### Finding the biaxial strain in the (001) plane that gives CaPb3 (Cu3Au type) a chosen volume per atom

For CaPb3 (Cu3Au type), we search for the biaxial strain in the (001) plane at which the volume per atom equals 28.25 Å³ within 0.04 Å³. All runs use PBEsol in VASP. Only -3, -2, -1 and 0 % are available as settings for the runs.

At 0 %, the first calculation yields 28.81 Å³.

The current result is too high. We use the fact that stretching a crystal usually gives it more volume and choose -1 % as the next setting. This run gives 28.58 Å³.

The linear estimate from the last two runs points to about -2.4 %. We run at -2 %, the closest available setting, and obtain 28.33 Å³.

We continue in the same direction to -3 % and get 28.11 Å³.

Neither -3 % nor -2 % gives a result within the tolerance, although the target 28.25 Å³ lies between them and no setting exists in between. The best available choice is -2 %, with 28.33 Å³. A linear estimate puts the target near -2.4 %.